To pin down the share of Ir replaced by Se at which IrO2 (rutile) had a lattice parameter c of 3.1286 Å, within 0.0010 Å, a series of HSE06 runs was made in the unnamed plane-wave code. Only a fixed set of settings was available for the simulations: 0, 6.25, 12.5 and 25 %.

A first calculation at 25 % yielded 3.1148 Å. The first run had used the setting at one end of the range, and its value came out too low. That left only settings on one side, so the next run used 6.25 %, which gave 3.1340 Å. A linear estimate from the last two runs put the target near 11.5 %, so the run was made at 12.5 %, the closest setting available. It gave 3.1285 Å. The value was within the tolerance of the target, which ended the search after three runs.